Choosing the pressure that gives MgZn3S4 (Pm-3m) a wanted lattice parameter a

Using PBEsol in VASP 6.6.1, we look for the pressure that brings the lattice parameter a of MgZn3S4 (Pm-3m) to 5.017 Å, within 0.007 Å. What we have to work with is a fixed set of settings, namely 0, 2.5, 5, 7.5 and 10 GPa.

The first run is at 0 GPa, and it comes out at 5.062 Å. The value so far is too high, and since pressure usually shortens the lattice parameters, the next setting to try is 5 GPa, which gives 4.981 Å.

The linear estimate from the last two runs is about 2.8 GPa. We take 2.5 GPa, as close as we can get, which gives 5.019 Å. So we have hit the target of 5.017 Å within the tolerance, and it took three runs in total.